I searched 9 crystals that contain hafnium for a band gap of 2.43 eV, allowing 0.10 eV either way, calculating one candidate at a time with SCAN in VASP 6.6.1. I took the crystal structures as relaxed with PBE and did not relax them again. Each candidate is listed below with its mean atomic mass, known in advance.

| candidate | structure | mean atomic mass (u) |
|---|---|---|
| HfTi3Si2Ge2 | Pmm2 | 65.44 |
| HfWN2 | P-6m2 | 97.59 |
| CsLaHf2O6 | P4/mmm | 72.48 |
| Hf4SiGeSn2O16 | Pmmm | 54.50 |
| Sr2HfSnO6 | P4/mmm | 56.84 |
| HfTi2Si3C6 | P31m | 35.88 |
| ZrHfO4 | P4/mmm | 55.62 |
| Zr3Hf5Si8 | C2 | 86.93 |
| Hf3TiC2N2 | P4mm | 79.42 |

The choice of candidates follows earlier results for crystals that contain hafnium: there, those whose mean atomic mass is higher mostly have a band gap that is smaller.

I calculated Hf3TiC2N2 first. The result was 0.00 eV. To bring the value up, I turned to a crystal with a lower mean atomic mass. That was Hf4SiGeSn2O16, at 54.50 u, which gave 2.42 eV. Since this result is within the tolerance, I stopped here. This is the crystal the search was for.